# Finding a target minimum direct gap among crystals that contain silicon

Among 15 crystals that contain silicon, we look for a minimum direct gap of 3.66 eV, within 0.20 eV. Calculations with HSE06 in VASP 6.6.1 test the candidates one after another. Before these calculations, the crystal structures had been relaxed with another method, LDA.

Each candidate comes with a known mean atomic mass:

```
candidate	structure	mean atomic mass (u)
MgZnSi2O6	R3	24.2
MoSi2	P6_222	50.7
HfSi7C8	P3m1	29.4
HfSiO4	Cmmm	45.1
Si3GeO8	C2/m	23.7
Si3As4	P-43m	54.8
TiSi2O6	C222	22.2
TiSiO4	Cmmm	23.3
Si3SnO8	Cmmm	27.6
SiSn	Pmma	73.4
SiGeSn2O8	Cmm2	38.8
Si5Sn	C2/m	43.2
Si5GeN8	Pm	23.2
SiGe	Imm2	50.4
SiSe2O6	P2_1/c	31.3
```

The choice is guided by earlier results. In crystals that contain silicon, a higher mean atomic mass mostly comes with a smaller minimum direct gap.

1. We start with MoSi2. The result is 1.16 eV.
2. The value is below the target. Next is SiGeSn2O8, with a lower mean atomic mass of 38.8 u. It gives 3.59 eV.

Close enough. This is the crystal with a result near 3.66 eV, and no more candidates are needed.